## NbW2MoSi6Ge2 (Pm): finding the biaxial strain in the (001) plane that gives the wanted density

Target: a density of 8.75 g/cm³ for NbW2MoSi6Ge2 (Pm), within 0.03 g/cm³. To get there, the biaxial strain in the (001) plane is changed and each run is calculated in UPET with PET-MAD-S 1.6. We can set up runs at -2, -1, 0, +1 and +2 % and at no other setting.

First run at 0 %: 8.60 g/cm³. Current value too low. As stretching a crystal usually lowers its density, -1 % is the setting to try now. It gives 8.74 g/cm³. Target reached, and the search ends after two runs.